The task is to find the biaxial strain in the (0001) plane that gives AlAu2PbO4 (P-6m2) a mean nearest-neighbour distance of 2.082 Å. The result may differ from the target by 0.001 Å. Each run uses PBE in VASP. Calculations are available only at 0, +1, +2 and +3 %.

A first calculation at 0 % yields 2.078 Å. At this point the value is too low. The relevant fact is that stretching a crystal usually moves its atoms apart. This points to +2 % as the next setting. The run gives 2.087 Å. A straight line through the last two runs reaches the target at about +0.9 %. The nearest available setting is +1 %. It gives 2.082 Å. This value is close enough to 2.082 Å. The search ends after three runs.